Our aim is a mean nearest-neighbour distance of 2.5399 Å for YCu5 (P6/mmm), within 0.0010 Å, by choosing the biaxial strain in the (0001) plane. We find the right setting through optB88-vdW calculations done with SIESTA 5.4.2. Only the following settings can be computed: -1.5, -1, -0.5 and 0 %.

At 0 %, the first calculation yields 2.5586 Å. The result is too high. Physics helps with the next choice here: stretching a crystal usually moves its atoms apart. Following this, we move to -0.5 %, which gives 2.5507 Å. If we draw a straight line through the last two results, it meets the target near -1.18 %. We therefore run at -1 %, the closest available setting, and obtain 2.5433 Å. Since the last step went the right way without going far enough, we take -1.5 %, further along. It yields 2.5358 Å. Between -1.5 % and -1 % there is no further setting to try, and the target of 2.5399 Å sits between their results without either one being close enough. We therefore report -1 %, whose result of 2.5433 Å is the closer one. If the value changed linearly between the two, the target would be reached at about -1.23 %.